Among 11 crystals of two elements, the workflow seeks one with a minimum direct gap within 0.2 eV of 6.0 eV, calculating the minimum direct gap with TPSS in VASP 6.6.1 for one candidate at a time. Crystal structures come from a prior relaxation with PBEsol. Known mean atomic mass for all candidates:

| candidate | mean atomic mass (u) |
|---|---|
| SiO2 (Pnma) | 20.0 |
| Si4Ge (R-3m) | 37.0 |
| SiO2 (P4_12_12) | 20.0 |
| ZrO2 (P4_2/nmc) | 41.1 |
| Si7Ge5 (P3m1) | 46.6 |
| Ge3N4 (P6_3/m) | 39.1 |
| SnF2 (P2_12_12_1) | 52.2 |
| TiO2 (Pbca) | 26.6 |
| LiCl (rock salt) | 21.2 |
| HfO2 (P3_221) | 70.2 |
| CdSe (zinc blende) | 95.7 |

Earlier results for crystals of two elements indicate that those with a higher mean atomic mass mostly have a smaller minimum direct gap, and the search uses this. First, Si4Ge is calculated. Its minimum direct gap is 1.4 eV. Too low. A candidate with a lower mean atomic mass is next, SiO2 (Pnma) (20.0 u), which gives 6.0 eV. This crystal is the match, found after two runs.